Which of 11 films with (11-20) faces has an ionisation energy of 5.156 eV, to within 0.040 eV? To answer this, the ionisation energy is calculated candidate by candidate with PBE+D3, using SIESTA.

The table below gives, for each candidate, the mean nearest-neighbour distance obtained in earlier calculations.

| candidate | crystal structure | film | mean nearest-neighbour distance (Å) |
|---|---|---|---|
| CdHgTeS(11-20) | R3m | 4.4 Å | 2.59 |
| MgZn3CdSe5(11-20) | R3m | 6.1 Å | 2.48 |
| MgZnTe2(11-20) | P3m1 | 6.6 Å | 2.69 |
| MgZnSe2(11-20) | R3m | 4.1 Å | 2.46 |
| Cd2PI(11-20) | R3m | 8.7 Å | 2.60 |
| ZnCdTeSe(11-20) | R3m | 8.6 Å | 2.56 |
| CdHgSeS(11-20) | R3m | 4.2 Å | 2.54 |
| BaAg2S2(11-20) | P-3m1 | 8.8 Å | 2.66 |
| NaBiS2(11-20) | R-3m | 4.0 Å | 2.62 |
| GaAgBrN(11-20) | R3m | 6.7 Å | 2.15 |
| ZnTe(11-20) | wurtzite | 8.7 Å | 2.63 |

In earlier results for films with (11-20) faces, those with a larger mean nearest-neighbour distance have mostly shown a lower ionisation energy, and the selection of candidates relies on this. The first candidate is MgZn3CdSe5(11-20), for which the ionisation energy comes out as 5.717 eV. The result is above the target, so we continue with NaBiS2(11-20), a candidate with a larger mean nearest-neighbour distance (2.62 Å), and obtain 4.647 eV. By a straight line through the last two results, the target lies near a mean nearest-neighbour distance of 2.55 Å. CdHgSeS(11-20) comes closest among the rest (2.54 Å) and gives 5.722 eV. The straight line through the last two results hits the target near 2.58 Å in mean nearest-neighbour distance. Of the crystals left, CdHgTeS(11-20) is nearest, with 2.59 Å. It comes out at 5.505 eV. This is too high, so the next candidate should have a larger mean nearest-neighbour distance. We choose Cd2PI(11-20), whose mean nearest-neighbour distance is 2.60 Å, and obtain 5.164 eV. Since the value falls inside the tolerance, the search ends here with this crystal as the one sought.